At what share of Hg replaced by Zn does the Young's modulus of HgS (P3_221) reach 34.3 GPa, within 2.0 GPa? Calculations with rVV10 in the unnamed plane-wave code answer this. Only 0, 33.3, 66.7, 83.3 and 100 % can be used as settings.

The first run, at 100 %, gives 99.0 GPa.
The search began at the end of the range. That first value was too high. So the remaining settings all lie on one side. Next comes 83.3 %, which gives 79.3 GPa.
The next setting comes from a straight line through the last two runs, which gives about 45 %. The nearest available choice is 33.3 %. The run there gives 39.8 GPa.
The last change moved the value the right way. Going further, to 0 %, gives 33.8 GPa.
The result meets the target within the tolerance. No further runs are needed.
Interpolation between the runs puts an exact value of 34.3 GPa at about 2.8 %.